Here the question is which of 10 crystals of space group P31m reaches an effective electron mass of 0.14 mₑ, give or take 0.01 mₑ. The effective electron mass is computed for one candidate at a time, with PBE in the unnamed code.

The following table collects the minimum direct gap of the candidates, as obtained in earlier calculations.

| candidate | minimum direct gap (eV) |
|---|---|
| Zn3Cd3TeSe3S2 | 0.853 |
| SiGe2Pb3C6 | 0.344 |
| Cd6Te2SeS3 | 0.296 |
| Al5GaN6 | 3.606 |
| Mg3Zn3TeSe3S2 | 1.634 |
| GaIn5P6 | 0.590 |
| Cd6TeSe2S3 | 0.512 |
| ScAl2In3N6 | 1.252 |
| MgZn3Cd2O6 | 0.692 |
| Zn3Pb3TeSe3S2 | 1.240 |

For crystals of space group P31m, earlier results suggest that the effective electron mass is mostly larger where the minimum direct gap is larger. We use this as a guide. First, Zn3Pb3TeSe3S2 is calculated, with a result of 0.50 mₑ. The value is too high. SiGe2Pb3C6, whose minimum direct gap is smaller at 0.344 eV, comes next and gives 0.07 mₑ. A linear estimate from the last two results places the target near a minimum direct gap of 0.490 eV. The nearest remaining candidate is Cd6TeSe2S3 (0.512 eV), which yields 0.08 mₑ. Because the last result is too low, the next choice is MgZn3Cd2O6, a crystal with a larger minimum direct gap (0.692 eV). It gives 0.14 mₑ. With this result inside the tolerance, the search stops here, after four runs.